The question is at which biaxial strain in the (100) plane the in-plane stress of Sc5InN6 (C2/m) reaches 2.43 GPa, to within 0.50 GPa. Calculations with Quantum ESPRESSO 7.5 at the PBEsol level are used to answer it. Calculations are, however, available only at -1, -0.5, +0.5 and +1 %, so the answer must be drawn from these settings alone.

The first run, at -1 %, gives -4.68 GPa. -0.5 % is the setting taken next. The reasoning is straightforward: the value is at present too low, and more stretching needs more tensile stress. At -0.5 % the calculation gives -2.29 GPa.

Drawing a straight line through the two most recent results, one expects the target at roughly +0.49 %. At +0.5 %, the nearest available setting, the value is 2.26 GPa. With the target met to within the tolerance, nothing further is required.

The runs described above are listed in the table below, in the order in which they were carried out.

| strain (%) | in-plane stress (GPa) |
|---|---|
| -1 | -4.68 |
| -0.5 | -2.29 |
| 0.5 | 2.26 |